## Screening crystals that contain niobium for a chosen maximum zone-centre phonon frequency without LO shift

The task is to find, among 10 crystals that contain niobium, a crystal with a maximum zone-centre phonon frequency without LO shift of 332.2 cm⁻¹, give or take 20.0 cm⁻¹. We compute the candidates one by one with PBE in the unnamed plane-wave code.

Earlier calculations give the mean nearest-neighbour distance of each candidate. They are listed below.

```
candidate           mean nearest-neighbour distance (Å)
Ta3NbO8 (P4/mmm)                                  2.122
TaNbC2 (R-3m)                                     2.235
NbIr3 (Cu3Au type)                                2.773
LiNbO3 (R3c)                                      1.924
LaYNb2O8 (C2)                                     1.970
NbMn (Cmmm)                                       2.583
Na3NbSe4 (I-43m)                                  2.672
Ta2NbN3 (P-62m)                                   2.099
Cs4NbBiBr12 (R-3m)                                2.935
SrNb2PbO6 (I-42m)                                 2.180
```

For crystals that contain niobium, those with a larger mean nearest-neighbour distance mostly have a lower maximum zone-centre phonon frequency without LO shift. We use this to choose the next candidate.

For Ta2NbN3, the first candidate, the maximum zone-centre phonon frequency without LO shift is 688.4 cm⁻¹. Since the result is too high, the next candidate has a larger mean nearest-neighbour distance: NbMn, at 2.583 Å, giving 258.2 cm⁻¹. The value is below the target. We move to a smaller mean nearest-neighbour distance and try TaNbC2 (2.235 Å), which gives 653.3 cm⁻¹. No crystal was found. The wanted mean nearest-neighbour distance should fall between 2.235 Å and 2.583 Å, going by the results and the rule behind the search. None of the remaining candidates falls there. NbMn came closest, with 258.2 cm⁻¹. The target was 332.2 cm⁻¹.